The question addressed is which shear strain between [110] and [001] gives RbCu4S3 (P4/mmm) a mean nearest-neighbour distance of 2.4640 Å to within 0.0010 Å. The answer comes from a series of PET-OMat-S calculations in UPET. The available settings are 0, +1.8, +3.6 and +5.4 %, and runs at any other setting are not possible.

The search begins at +5.4 %, where the calculation gives 2.4508 Å. With the starting setting at the edge of what is available and its result below the target, the search can only proceed in one direction. It moves to +3.6 %, where the calculation returns 2.4577 Å. A linear estimate based on the last two runs gives about +2.0 %, and the run at the nearest available setting, +1.8 %, results in 2.4638 Å. The result is within the tolerance, so the workflow accepts it and stops the search.